This search looks for a minimum direct gap of 2.21 eV, within 0.08 eV, among 11 crystals of three elements. Each candidate is calculated in turn, using PBE+rVV10L in VASP. The table lists the formation energy of each candidate from earlier calculations.

| candidate | formation energy (eV/atom) |
|---|---|
| HfSnO4 (P-4m2) | −2.623 |
| Zn2TeSe (P3m1) | −0.512 |
| PtSnS4 (P3m1) | −0.444 |
| HfPbO3 (cubic perovskite) | −2.626 |
| W2TeSe3 (P3m1) | −0.401 |
| Zr3GeO8 (C2/m) | −2.984 |
| Si3Ge4Sn (P-43m) | 0.069 |
| TiSn2S6 (P-3m1) | −0.747 |
| Ti2N2O (Cmc2_1) | −1.865 |
| GeSn3O8 (C2/m) | −1.714 |
| HfPbO3 (P4mm) | −2.645 |

In earlier results for crystals of three elements, the formation energy and the minimum direct gap mostly move in opposite directions. A higher formation energy points to a smaller minimum direct gap. This guides the search.

The search begins with PtSnS4, which gives 1.51 eV. The result is below the target. Next is GeSn3O8, whose formation energy is lower, at −1.714 eV/atom. It gives 0.68 eV. The result for GeSn3O8 moved away from the target, against the rule of thumb. So formation energy is not all that counts. The search goes on. To raise the result, the next candidate needed a lower formation energy. Zr3GeO8, with −2.984 eV/atom, gave 2.17 eV. The search is complete. This is the crystal it was looking for.